## A search of films that contain aluminium for a specified net spin moment per atom

Using PBEsol in GPAW 26.7.0, the net spin moment per atom is calculated for one candidate after another, in order to find which of 10 films that contain aluminium reaches 0.76 μB within 0.04 μB. The values of mean nearest-neighbour distance from earlier calculations are collected in the following table.

```
candidate	crystal structure	film	mean nearest-neighbour distance (Å)
MgMn2AlGe2(001)	–	12 Å, Mg at the surface	2.5469
AlFeCoNi(110)	P4mm	6.1 Å	2.3868
MnCrAl2Ge2(100)	–	8 Å, Cr at the surface	2.4817
AlCo2Ir(010)	Immm	8.2 Å	2.4552
CrAlCo2(110)	Heusler	4.0 Å	2.2836
AlFe(110)	CsCl type	10.1 Å	2.4554
Mn2AlGaGe2(001)	–	12 Å, Ga at the surface	2.5680
AlFeF5(100)	Immm	7.2 Å	1.8123
MnAlAu2(110)	Heusler	8.9 Å	2.7103
AlCoCu(110)	half-Heusler	9.7 Å	2.3361
```

Earlier results for films that contain aluminium show that those with a larger mean nearest-neighbour distance mostly have a larger net spin moment per atom. This guides the choice of candidates.

1. For CrAlCo2(110), the first candidate, the calculation gives 0.00 μB.
2. To raise the result, the search moves to a larger mean nearest-neighbour distance: MnAlAu2(110), with 2.7103 Å, gives 1.01 μB.
3. The last two results suggest, by a linear estimate, a mean nearest-neighbour distance of about 2.6047 Å. Mn2AlGaGe2(001) is closest among those left, at 2.5680 Å. It yields 0.73 μB.

The result matches the target of 0.76 μB within the tolerance, so this crystal is the one looked for, found after three runs.